This search covered 13 crystals of four elements and sought a density of 5.37 g/cm³, within 0.07 g/cm³. Each candidate was calculated individually with rigid-ion Morse using LAMMPS 22 Jul 2025.

The previously known mean atomic mass of the candidates is tabulated below.

| candidate | structure | mean atomic mass (u) |
|---|---|---|
| SiGe2SnO8 | Cmm2 | 35 |
| ZrSiGe2O8 | P2/m | 33 |
| Mg4GeSnO8 | P3m1 | 30 |
| BaSrZr2O6 | I-42m | 50 |
| Mg2TiGeO6 | R3 | 27 |
| TiGe4SnO12 | C2 | 36 |
| Sr3Ti2SnO9 | P-3m1 | 41 |
| Ba2CaTi3O9 | P-3m1 | 40 |
| ZrSi2GeO8 | P2/m | 29 |
| SiGeSn2O8 | Imm2 | 39 |
| Li2ScAlO4 | P-3m1 | 19 |
| BaCa2Sn3O9 | P4/mmm | 48 |
| LiAlCo2O4 | C2/m | 27 |

Previous results on crystals of four elements showed the mean atomic mass and the density mostly rising together, those with a higher mean atomic mass having a higher density. This guided the search.

1. First, 4.50 g/cm³ was obtained for TiGe4SnO12.
2. The value lay below the target, and the search moved to a higher mean atomic mass. The candidate Sr3Ti2SnO9, with a mean atomic mass of 41 u, gave 5.50 g/cm³.
3. Drawing a straight line through the last two results gave an estimated mean atomic mass of about 40 u. The closest remaining candidate was Ba2CaTi3O9, with 40 u, which gave 5.39 g/cm³.

This crystal was accordingly the one sought, and no further candidates were examined after three runs.